We want the pressure that brings the volume per atom of V4GeS8 (Imm2) to 16.57 Å³, to within 0.02 Å³. Calculations with PBEsol in the unnamed plane-wave code are used to find it. Runs are limited to 0, 0.3, 0.7 and 3 GPa, and no other setting can be chosen.

At 0.7 GPa, the first calculation gives 16.44 Å³. So far the result is too low, and pressure lowers the volume per atom. The search therefore moves to 0.3 GPa, on the side that corrects this, and obtains 16.51 Å³. A linear estimate based on the last two runs points to about -0.04 GPa. At 0 GPa, the closest setting available, we obtain 16.57 Å³. This meets the target within the tolerance, and the search is complete after three runs.